The aim is to find which of 10 crystals of space group Cc that contain oxygen has a band gap of 5.51 eV, within 0.10 eV. The band gap is calculated for one candidate at a time, with LDA in VASP 6.6.1.

Each candidate's mean atomic mass is already available. The values are given below.

| candidate | mean atomic mass (u) |
|---|---|
| TiSiN2O | 24.0 |
| Li2TeO3 | 31.6 |
| HfSiN2O | 50.1 |
| SiGeN2O | 28.9 |
| Li2SO3 | 15.7 |
| Li2SiGeO5 | 21.6 |
| SiO2 | 20.0 |
| ZrWO5 | 50.7 |
| HfWO5 | 63.2 |
| Li2SeO3 | 23.5 |

Earlier results for crystals of space group Cc that contain oxygen point to a relation between mean atomic mass and band gap. A higher mean atomic mass mostly comes with a smaller band gap. The search is guided by this relation.

The search starts with Li2TeO3, which gives 2.62 eV. Being below the target, this calls for a candidate with a lower mean atomic mass. SiO2, at 20.0 u, gives 5.53 eV. With this result, the target of 5.51 eV is met within the tolerance. The crystal sought has thus been found.